Here the target is a maximum zone-centre phonon frequency without LO shift of 225.99 cm⁻¹, within 10.00 cm⁻¹. There are 13 crystals of space group Pmm2 that contain niobium to choose from. We work through them one at a time with PET-OMAD-S in UPET.

Earlier calculations give the bulk modulus of each candidate. They are listed below.

| candidate | bulk modulus (GPa) |
|---|---|
| TaNbSiGe | 167.5 |
| TiTa2NbSi4 | 166.2 |
| NbVN2 | 305.1 |
| YHf2Nb | 85.6 |
| NbWSiGe | 175.3 |
| Ti3NbSi8 | 138.2 |
| ZrNbSiGe | 130.8 |
| ZrNb3Si4 | 151.2 |
| TaNb3P4 | 182.8 |
| TaNbC2 | 263.3 |
| TaNb5P6 | 178.4 |
| ZrNbN2 | 262.0 |
| TaNb3Sb4 | 136.2 |

In crystals of space group Pmm2 that contain niobium, bulk modulus and maximum zone-centre phonon frequency without LO shift mostly move together. Those with a higher bulk modulus tend to have a higher maximum zone-centre phonon frequency without LO shift. We choose with this in mind.

The first candidate is TiTa2NbSi4. Its maximum zone-centre phonon frequency without LO shift comes out at 418.48 cm⁻¹. This is above the target. Next comes ZrNbSiGe, whose bulk modulus is lower: 130.8 GPa. It gives 395.05 cm⁻¹. A lower bulk modulus should bring the value down. So we try YHf2Nb, at 85.6 GPa. The result is 159.70 cm⁻¹. No match, then. The bulk modulus of the wanted crystal ought to lie between 85.6 GPa and 130.8 GPa. That follows from the results and from the rule that guided the search. Yet none of the remaining candidates has a bulk modulus in that range. The best result was for YHf2Nb: 159.70 cm⁻¹.